### Which of the crystals that contain manganese has the wanted maximum zone-centre phonon frequency without LO shift

The task is to find, among 13 crystals that contain manganese, a crystal whose maximum zone-centre phonon frequency without LO shift is 230.04 cm⁻¹ within 20.00 cm⁻¹. Calculations with SevenNet-l3i5 in SevenNet 0.13.0 treat one candidate after another.

Known from earlier work, the volume per atom of each candidate is shown below.

\begin{tabular}{lrr}
\hline
candidate & structure & volume per atom (Å³) \\
\hline
MnAlSn & P4/nmm & 17.1 \\
KMnI3 & P6\_3/mmc & 39.6 \\
Mn2GaNiN & P4/mmm & 11.1 \\
NaMn2InS4 & I-42m & 24.4 \\
MnS & rock salt & 16.8 \\
Ti2MnRu & P4/mmm & 14.2 \\
MnCoP & P-62m & 11.3 \\
MnPt3 & Cu3Au type & 15.2 \\
MnCoPd3Pt3 & Pmm2 & 15.0 \\
MnCoTe & half-Heusler & 16.8 \\
CaLi2Mn3O8 & R-3m & 12.0 \\
MnCoB2 & Pmn2\_1 & 8.0 \\
MnFe3 & Cmmm & 11.3 \\
\hline
\end{tabular}

For crystals that contain manganese, previous calculations show a trend: as the volume per atom rises, the maximum zone-centre phonon frequency without LO shift mostly falls. A larger volume per atom therefore suggests a lower maximum zone-centre phonon frequency without LO shift. For MnPt3, calculated first, the result is 196.66 cm⁻¹. Too low. The next candidate should have a smaller volume per atom, so we take MnCoPd3Pt3 (15.0 Å³). Its result is 225.42 cm⁻¹. This crystal is therefore the one sought, and the search ends after two runs.